# Determination of the biaxial strain in its plane at which WMoTe4 (single layer) attains a specified mean nearest-neighbour distance

At what biaxial strain in its plane does the mean nearest-neighbour distance of WMoTe4 (single layer) reach 2.7310 Å, within 0.0010 Å? Calculations with r2SCAN in the unnamed plane-wave code are used to answer this. Results can be obtained at -1.6, -0.8, 0, +0.8 and +1.6 % and at no other setting.

A first run at 0 % gives 2.7259 Å.

Given that stretching a crystal usually moves its atoms apart, a value that is too low points towards +0.8 %. The run at that setting gives 2.7312 Å. The result meets the target within the tolerance, and the search stops here, after two runs.